For HfWN2 (P-6m2), the strain along [0001] under uniaxial stress is sought at which the density comes to 14.853 g/cm³, with a tolerance of 0.008 g/cm³. Each run uses PBE as implemented in VASP. The available runs are restricted to the settings -2.4, -1.6, -0.8 and 0 %.

The search starts at 0 %, where the result is 14.793 g/cm³. As the current value is too low and stretching a crystal usually lowers its density, the search moves to -1.6 %. The result there is 14.901 g/cm³. Drawing a straight line through the two most recent results gives about -0.89 % for the target. The run at -0.8 %, the nearest available setting, gives 14.848 g/cm³. The result agrees with the target of 14.853 g/cm³ within the tolerance, so no further run is needed.